## Finding the biaxial strain in the (0001) plane that gives Si7Sn (P3m1) a chosen mean nearest-neighbour distance

The question here is at which biaxial strain in the (0001) plane the mean nearest-neighbour distance of Si7Sn (P3m1) comes to 2.396 Å, to within 0.001 Å. Calculations with PBEsol in CP2K are used to find it. Keep in mind that runs are possible at -1, 0, +1 and +2 % and at no other settings.

A first run at 0 % gives a value of 2.390 Å. We know that stretching a crystal usually moves its atoms apart. With the current value too low, this points to +2 % as the next setting, and the run there gives 2.401 Å. A linear estimate from the last two runs points to about +1.1 %. The nearest setting we can use is +1 %, and it gives 2.395 Å. This is within the tolerance, so the search ends here.